**Matching a chosen density among crystals of space group C2/c: a worked exercise**

There are 11 candidates, all of them crystals of space group C2/c. We want one with a density of 9.6 g/cm³, accurate to 0.4 g/cm³. The calculations use PET-OMat-S, run in UPET.

We already have the mean atomic mass for each crystal. It is shown in the table.

| candidate | mean atomic mass (u) |
|---|---|
| TiSiGe | 50 |
| Li5ZrP3 | 24 |
| Rb3GaP2 | 65 |
| Ta2VC3 | 75 |
| Li5HfP3 | 34 |
| Li5TiP3 | 19 |
| V2S5 | 37 |
| NbVO4 | 35 |
| Li5GeP3 | 22 |
| HfNb3N4 | 64 |
| RhRu2 | 102 |

Earlier results give us a guide for crystals of space group C2/c. The mean atomic mass and the density mostly rise together in them. So a higher mean atomic mass points to a higher density. Step 1: calculate Ta2VC3. The result is 11.7 g/cm³. That value is too high. A lower mean atomic mass should help, so we try HfNb3N4 (64 u). The result is 9.6 g/cm³. This lies within the tolerance. The search therefore stops at this crystal.